A search among crystals of space group I4/mmm for a wanted value of mean nearest-neighbour distance

To find a mean nearest-neighbour distance of 2.725 Å, within 0.030 Å, among 12 crystals of space group I4/mmm, I ran PBE calculations in VASP for one candidate after another.

Below, the candidates are listed with their mean atomic mass, known in advance.

| candidate | mean atomic mass (u) |
|---|---|
| Hf2Ti3N5 | 57 |
| SrRh2P2 | 71 |
| SrRu2As2 | 88 |
| NbW6 | 171 |
| NbGa3 | 76 |
| ZnSn3Se2S2 | 80 |
| ScCo2Si2 | 44 |
| NbV4C5 | 36 |
| AlPt2 | 139 |
| Sr4Sb2O | 87 |
| Zn3Cd | 77 |
| BaC2 | 54 |

The choice of the next candidate is guided by earlier results for crystals of space group I4/mmm, in which a higher mean atomic mass mostly coincided with a larger mean nearest-neighbour distance.

1. Starting with Sr4Sb2O, the result is 2.872 Å.
2. That is too high, so the next candidate should have a lower mean atomic mass: SrRh2P2, at 71 u. It gave 2.544 Å.
3. Draw a straight line through the last two points. It reaches the target at a mean atomic mass of roughly 80 u. ZnSn3Se2S2, at 80 u, is the closest match left. It gives 2.774 Å.
4. A linear estimate from the last two results points to a mean atomic mass near 78 u. The closest remaining candidate is Zn3Cd, at 77 u, which gives 2.900 Å.
5. The rule of thumb failed for Zn3Cd, whose result lies further from the target. Clearly the mean atomic mass is not the only influence. Since the result is above the target, I chose a crystal with a lower mean atomic mass, namely NbGa3 (76 u), which gave 2.705 Å.

This crystal is accordingly the one that was being looked for, and no further candidates need to be examined.